Finding the biaxial strain in the (100) plane that gives Zr2N2O (I4/mmm) the wanted maximum zone-centre phonon frequency without LO shift

Question: at which biaxial strain in the (100) plane does Zr2N2O (I4/mmm) reach a maximum zone-centre phonon frequency without LO shift of 739 cm⁻¹, to within 3 cm⁻¹? The answer comes from PBEsol calculations run in VASP 6.6.1. We only have calculations at 0, +1, +2 and +3 %, so those are the settings to choose from.

At +3 %, the first result is 695 cm⁻¹. At the end of the range, the first run gave a value that is too low. That leaves settings on one side only. Next is +2 %, which gives 717 cm⁻¹. Drawing a straight line through the last two results puts the target near +1.0 %. The nearest setting we can use is +1 %, with a result of 737 cm⁻¹. That is within the tolerance, so the search stops here.